It is asked which of 14 crystals that contain tellurium has an effective electron mass of 0.075 mₑ, within 0.010 mₑ. The effective electron mass is calculated with PBE+D3(BJ) in CP2K 2026.2 for one candidate at a time.

From earlier calculations, the minimum direct gap is known for each of the candidates. The table below gives these values.

```
candidate       structure  minimum direct gap (eV)
Na2Te        antifluorite                    2.156
K3TeF               Pm-3m                    2.520
BaCaMgTeO6          F-43m                    1.719
Zn4Te2SeS              Pm                    0.340
Zn4CdTe2S3            R3m                    0.325
B2Te5                I4/m                    1.109
Sr2TeO               R-3m                    1.082
ZnTe               P6_3mc                    1.309
GaIn3TeSe3           P3m1                    0.324
LaAlTe3              P3m1                    0.384
SnTeO4               Cmmm                    1.635
LiAlTe2               R3m                    0.358
MgZn2Cd2Te5           R3m                    0.781
Ga4TeSe2S            P2/m                    0.714
```

The choice is guided by a trend seen in earlier results for crystals that contain tellurium: among them, a larger minimum direct gap mostly goes with a larger effective electron mass.

The first candidate is BaCaMgTeO6, for which an effective electron mass of 0.333 mₑ is obtained.

To lower the result, a crystal with a smaller minimum direct gap is required, and Zn4CdTe2S3, with 0.325 eV, is selected. It gives 0.107 mₑ.

A crystal with a smaller minimum direct gap is needed because the last value is too high. The choice falls on GaIn3TeSe3 (minimum direct gap 0.324 eV), which gives 0.065 mₑ.

This crystal is therefore the one that was sought, and the search ends.